Band gap across crystals that contain gallium: searching for a target value

The question is which of 14 crystals that contain gallium has a band gap of 0.680 eV, within 0.090 eV. The band gap is calculated with LDA in CP2K, one candidate at a time. The crystal structures were relaxed beforehand with r2SCAN, not with the method used for these values.

Here are the candidates with their mean atomic mass, which is known beforehand.

```
candidate           mean atomic mass (u)
GaIn5As6 (P3m1)                     91.1
Ga5As3P2 (Imm2)                     63.5
AlGa5N6 (R3)                        38.3
Al3Ga2As5 (R3m)                     59.5
GaAgO2 (R-3m)                       52.4
ScGa2InN4 (Cmmm)                    44.4
ScAl2GaO6 (P-3m1)                   26.5
AlGa3Sb2As2 (Amm2)                  78.7
Ga8Sb7P (F-43m)                     90.1
ScGa5N6 (P3m1)                      39.8
Ga5Sb2As2P (R3m)                    77.3
Al3Ga2Sb5 (R3m)                     82.9
Ga6As5P (Cm)                        68.7
ScGa2In3N6 (C2/m)                   51.1
```

For crystals that contain gallium, previous results suggest that the mean atomic mass and the band gap tend to move in opposite directions. So a candidate with a higher mean atomic mass is likely to have a smaller band gap.

1. First up is GaIn5As6, with a band gap of 0.000 eV.
2. That is too low, so the next candidate should have a lower mean atomic mass: Ga5Sb2As2P, with 77.3 u. It gives 0.000 eV.
3. We are below the target, so I chose Ga5As3P2, which has a lower mean atomic mass (63.5 u). The calculation gives 0.679 eV.

So this crystal is the one, found after three runs.